**Picking one of the crystals of space group R3 that contain selenium by its band gap**

Which of 14 crystals of space group R3 that contain selenium has a band gap of 1.50 eV, within 0.08 eV? We calculate the band gap with r2SCAN+D3(BJ) in the unnamed code, one candidate at a time.

From earlier calculations, we already know the mean nearest-neighbour distance of each candidate. The table below lists these values.

```
candidate     mean nearest-neighbour distance (Å)
Pt3TeSe5                                     2.53
Zr3Te5Se                                     2.80
Al3GaIn4Se12                                 2.55
Pt3Te5Se                                     2.64
Pt3Te4Se2                                    2.62
Mg6Se5S                                      2.51
Zn2SiGeSe6                                   2.40
Cd2AsPSe6                                    2.36
Ti3Te5Se                                     2.66
Cd6Se5S                                      2.60
Hg6Se5S                                      2.61
Mg2AsPSe6                                    2.35
Mg2SiGeSe6                                   2.50
Zr3SeS5                                      2.58
```

Earlier results show that, for crystals of space group R3 that contain selenium, the band gap is mostly smaller where the mean nearest-neighbour distance is larger. This is the rule we use to pick candidates.

First up is Mg2AsPSe6. Its band gap is 1.96 eV. We are too high, which points to a crystal with a larger mean nearest-neighbour distance. With 2.40 Å, Zn2SiGeSe6 fits, and it gives 0.59 eV. A straight line through the last two results puts the target at a mean nearest-neighbour distance of about 2.37 Å. Of the candidates left, Cd2AsPSe6 comes nearest (2.36 Å), and it gives 1.48 eV. With that, this crystal meets the target of 1.50 eV, and no further candidates need checking.